For AlCuAgPt (Pmmm), the aim was to find the biaxial strain in the (001) plane at which the Fermi velocity came to 7.19 ×10⁵ m/s, to within 0.02 ×10⁵ m/s. This was done by calculations with LDA, using VASP. Calculations could be performed at -1, 0, +1 and +2 %, and at these settings alone.

A first run was made at +1 %. It gave 6.88 ×10⁵ m/s. The value was too low. Since one run alone did not indicate the direction, a second one followed at +2 %, giving 6.76 ×10⁵ m/s. A linear estimate from the last two runs placed the target near −1.6 %. The run was made at the nearest available setting, −1 %, and gave 7.20 ×10⁵ m/s. This result met the target of 7.19 ×10⁵ m/s within the tolerance, which ended the search after three runs.